Search of crystals that contain germanium for a wanted band gap

To find a crystal among 10 crystals that contain germanium with a band gap of 3.06 eV (within 0.10 eV), I calculated candidates one at a time using revTPSS in VASP. Structures came from an earlier relaxation with PBEsol.

For all candidates, the mean atomic mass is known beforehand:

```
candidate    structure  mean atomic mass (u)
Co2NiSiGe         P3m1                  55.5
Si2GeN4         P2_1/m                  26.4
SiGeSn2O8         Cmm2                  38.8
SiGeO4          Pmn2_1                  27.5
Si4Ge3C          P-43m                  42.8
Ta3Co3SiGe2        P-6                  99.2
Si3Ge3N8            C2                  29.6
Li4HgGeO4         C2/m                  36.5
Ge2TeS             R3m                  76.2
Ag2GeO3         Cmc2_1                  56.1
```

Among crystals that contain germanium, a higher mean atomic mass mostly goes with a smaller band gap, at least in earlier results. That is a useful guide here.

A first run on Li4HgGeO4 yields 0.00 eV. To bring the value up, Si2GeN4 is next, as its mean atomic mass is lower (26.4 u). The result is 3.77 eV. Based on a straight line through the previous two results, a mean atomic mass of about 28.3 u should do it. That makes SiGeO4 (27.5 u) the best choice left, and it gives 3.12 eV. It falls within the tolerance, so the crystal has been found.